# Screening films with (100) faces that contain phosphorus for a target ionisation energy

We search 10 films with (100) faces that contain phosphorus for an ionisation energy of 5.49 eV, allowing a deviation of 0.05 eV. The calculations, one candidate at a time, use PBE in SIESTA 5.4.2. Before these calculations, all structures were relaxed with a different method, PBEsol.

From earlier calculations we know the band gap of each candidate, and these values are collected in the table that follows.

| candidate | crystal structure | film | band gap (eV) |
|---|---|---|---|
| Ga2PN(100) | Pmn2_1 | 5.2 Å | 1.57 |
| GaIn2P3(100) | I-4m2 | 6.1 Å | 0.41 |
| GaPO4(100) | I-4 | 7.4 Å | 3.23 |
| Al3Ga2As4P(100) | I-4m2 | 8.0 Å | 1.08 |
| AlIn4As3P2(100) | C2 | 9.4 Å | 0.98 |
| GaIn4P5(100) | Imm2 | 6.1 Å | 0.60 |
| Al3In2P5(100) | Imm2 | 8.0 Å | 1.52 |
| AlGa2P3(100) | Imm2 | 7.7 Å | 1.26 |
| Al2Ga3As2P3(100) | Imm2 | 3.9 Å | 1.86 |
| Rb4PCl(100) | Pmn2_1 | 10.7 Å | 0.17 |

The choice of candidates is guided by earlier results for films with (100) faces that contain phosphorus, in which a larger band gap mostly comes with a higher ionisation energy.

We start with AlIn4As3P2(100), whose ionisation energy comes out as 4.29 eV. The result lies below the target. Following the rule of thumb, we pick a crystal whose band gap is larger, namely Al3In2P5(100) (1.52 eV), and obtain 5.48 eV. The search among the crystals is complete, since this one meets the target of 5.49 eV.